PBE calculations in GPAW 26.7.0 locate the strain along [110] under uniaxial stress that gives Ge (diamond) a mean nearest-neighbour distance of 2.4988 Å, within 0.0004 Å. The available runs cover -1, 0, +1 and +2 % and no settings in between.

The first run, at 0 %, gives 2.4976 Å.

The current result is too low, and stretching a crystal usually moves its atoms apart. The search therefore tries +1 % next and obtains 2.4986 Å.

The run at +1 % returns 2.4986 Å, which meets the target of 2.4988 Å. We stop after two runs.